# Identification of a crystal with a specified maximum zone-centre phonon frequency without LO shift among crystals that contain aluminium

From a set of 10 crystals that contain aluminium, a crystal with a maximum zone-centre phonon frequency without LO shift of 311.5 cm⁻¹, allowing a deviation of 5.0 cm⁻¹, is to be found. Each candidate is calculated individually in CP2K at the LDA level. Below, each candidate is listed with its volume per atom from earlier calculations.

| candidate | volume per atom (Å³) |
|---|---|
| AlCuSe2 (I-42d) | 20.86 |
| Al2Ge2Se5 (P-3m1) | 20.95 |
| AlIn2SbAs2 (P3m1) | 27.80 |
| Al2SbAs (R3m) | 25.29 |
| AlNiCu (P3m1) | 11.61 |
| Al2TlP3 (I-4m2) | 21.94 |
| InAlN2 (R3m) | 12.65 |
| Al3AsP2 (P3m1) | 20.75 |
| AlSb (wurtzite) | 28.38 |
| AlSbAs2 (P-4m2) | 26.79 |

The choice of candidates is guided by earlier results for crystals that contain aluminium, in which a larger volume per atom mostly goes with a lower maximum zone-centre phonon frequency without LO shift.

1. The calculation of Al3AsP2 is carried out first and gives 441.7 cm⁻¹.
2. The last result exceeds the target. A candidate with a larger volume per atom is therefore calculated: AlSbAs2 (26.79 Å³), which yields 323.4 cm⁻¹.
3. A linear estimate from the last two results places the target near a volume per atom of 27.40 Å³. The closest remaining candidate is AlIn2SbAs2, at 27.80 Å³, which yields 311.5 cm⁻¹.

The target is thereby met within the tolerance, and this crystal is taken as the one looked for.